The aim is to identify, among 10 crystals of space group Cmmm, a crystal whose density is 8.541 g/cm³ to within 0.200 g/cm³. Candidates are calculated one after another with PBEsol using the unnamed plane-wave code.

The following table gives the known mean atomic mass for all candidates.

| candidate | mean atomic mass (u) |
|---|---|
| Ta3VC4 | 80.23 |
| Mg2SnPbS4 | 62.84 |
| VSbO4 | 39.45 |
| ZrHfV2N4 | 53.45 |
| MgIn2 | 84.65 |
| NbRuO4 | 43.00 |
| Ta2SiGe | 115.65 |
| MgW | 104.07 |
| CoMoSi4 | 44.54 |
| Mo2SiGe | 73.15 |

Among crystals of space group Cmmm, a higher mean atomic mass has mostly gone with a higher density in earlier results, and the search uses this as a guide.

Calculated first, Ta3VC4 has a density of 12.728 g/cm³. The value is above the target. Next comes a crystal with a lower mean atomic mass: VSbO4, at 39.45 u. Its result is 5.931 g/cm³. A straight line through the last two results puts the target at a mean atomic mass of about 55.11 u. Of the remaining candidates, ZrHfV2N4 comes nearest (53.45 u) and gives 8.633 g/cm³. This value lies within the tolerance, which identifies the crystal sought. The search stops after three runs.